Target: a lattice parameter c of 7.9130 Å for Zn2Cu4GeSnSe8 (C2), within 0.0030 Å. The pressure is varied in PET-OMAD-S runs with UPET. Settings are limited to 0, 0.5, 1 and 1.5 GPa.

The first run, at 0 GPa, gives 7.9349 Å.

The current result is too high. This points to 1 GPa, because pressure usually shortens the lattice parameters, and the run at 1 GPa gives 7.8955 Å.

From the last two runs, a straight line points to about 0.56 GPa. Running at the nearest setting, 0.5 GPa, gives 7.9147 Å.

The result is within tolerance, which ends the search after three runs.